Target: a static permittivity of 12.2, within 1.0. Candidates: 9 crystals that contain indium. Method: LDA in the unnamed plane-wave code, one candidate per run. Earlier calculations give the band gap of each candidate:

| candidate | structure | band gap (eV) |
|---|---|---|
| AlInO3 | P6_3/mmc | 2.50 |
| GaInO3 | P6_3/mmc | 1.73 |
| Sc3In2N5 | R-3m | 1.10 |
| Sc3GaInN5 | R3m | 1.01 |
| Al2GaInN4 | I-4 | 2.26 |
| MgZnIn4O8 | F-43m | 1.70 |
| Y2ScInN4 | R-3m | 0.72 |
| Sc2InN3 | P-3m1 | 0.92 |
| Al2InP3 | P3m1 | 1.12 |

For crystals that contain indium, earlier results link a larger band gap to a lower static permittivity in most cases. Candidates are chosen with this in mind. For Al2GaInN4, the first candidate, the static permittivity is 9.8. Below target, so the next candidate is GaInO3, with a smaller band gap of 1.73 eV. It gives 12.2. With 12.2, GaInO3 meets the target. The search ends after two runs.